### TiTaN2 (P4/mmm) and the biaxial strain in the (001) plane needed for a target mean nearest-neighbour distance

At which biaxial strain in the (001) plane does the mean nearest-neighbour distance of TiTaN2 (P4/mmm) reach 2.1221 Å, within 0.0010 Å? Calculations with PBEsol in Quantum ESPRESSO answer this. Each candidate setting must come from this list: 0, +1, +2 and +3 %.

Starting at 0 %, we get 2.1420 Å. No setting lies past the first one, and that first run gives a value that is too high. The search therefore turns to the remaining side and tries +2 %, which produces 2.1275 Å.

Fitting a straight line to the last two runs, we expect the target at about +2.7 %. The run at +3 %, the nearest setting, returns 2.1220 Å. That is within the tolerance, so the search stops here.